We calculate the minimum optical phonon frequency of 11 crystals of space group R3m one by one with PBEsol in Quantum ESPRESSO until one reaches 91 cm⁻¹ within 4 cm⁻¹.

The table below lists the mean atomic mass of each candidate, which is already known.

```
candidate  mean atomic mass (u)
ZnCdTe2                   108.2
CsNO3                      39.0
HgCdSe2                   117.7
HfSiC2                     57.6
ScGaHgO4                   54.2
AlInB2N4                   27.4
ZnSiN2                     30.4
GaTlSeS                    96.3
MgGaInO4                   39.0
AlTlSeS                    85.6
InTlSeS                   107.6
```

Among crystals of space group R3m, a higher mean atomic mass mostly goes with a lower minimum optical phonon frequency, according to earlier results. The search uses this to pick candidates.

The search begins with InTlSeS. Its minimum optical phonon frequency is 45 cm⁻¹.

Too low. We therefore turn to AlTlSeS, whose mean atomic mass is lower at 85.6 u, and obtain 45 cm⁻¹.

The result is too low, so we move to a crystal with a lower mean atomic mass: ScGaHgO4, with 54.2 u. It gives 14 cm⁻¹.

For ScGaHgO4, the value moves the wrong way despite its mean atomic mass. So mean atomic mass is not the only factor, and the search continues. To bring the value up, we take AlInB2N4, a crystal with a lower mean atomic mass of 27.4 u. The result is 92 cm⁻¹.

The result identifies this crystal as the one sought, which completes the search.